We search 12 films with (10-10) faces for an electron affinity of 1.21 eV, allowing 0.10 eV. One candidate at a time is calculated with HSE06@PBE in GPAW 26.7.0. Before these calculations, all structures were relaxed with a different method, r2SCAN.

Before the search, the band gap of each candidate is known from previous calculations, as listed below.

```
candidate          crystal structure             film  band gap (eV)
SiC(10-10)                  wurtzite  5.3 Å, H-capped           4.48
MgZn2Cd3O6(10-10)               P31m           15.2 Å           2.09
AlGaInAs3(10-10)              P6_3mc            3.5 Å           2.30
MgS(10-10)                    P6_3mc            3.5 Å           2.13
CdPbSeS(10-10)                P6_3mc            7.1 Å           2.30
YAuO2(10-10)                P6_3/mmc            9.2 Å           3.39
Cd2SeS(10-10)                 P6_3mc           11.0 Å           1.65
Al2GaB3N6(10-10)                P31m           12.8 Å           3.73
MgO(10-10)                  wurtzite           11.4 Å           4.51
Mg3Se2S(10-10)                 P-3m1           13.1 Å           1.76
CdS(10-10)                 NiAs type           13.2 Å           1.27
LaYO3(10-10)                     R32            5.2 Å           3.70
```

Earlier results hold a useful trend for films with (10-10) faces. Their electron affinities mostly fall as their band gaps rise, so a larger band gap points to a smaller electron affinity, and this guides the choice.

The calculation for YAuO2(10-10), the first candidate, gives 2.44 eV. Too high, so we move to a larger band gap. For SiC(10-10), with 4.48 eV, the result is 1.21 eV. SiC(10-10) reaches the target, at 1.21 eV, after two runs in total.